For Sc3InN4 (Cmmm), the question is which biaxial strain in the (001) plane gives a mean nearest-neighbour distance of 2.2200 Å, to within 0.0030 Å. It is answered with PET-OMat-S calculations in UPET. The choice of setting is confined to -2.4, -1.2, 0, +1.2 and +2.4 %.

First run: 2.2570 Å at 0 %. −2.4 % is chosen next because the value is too high and stretching a crystal usually moves its atoms apart. It gives 2.2189 Å. The result is close enough to the target, and no further runs are needed.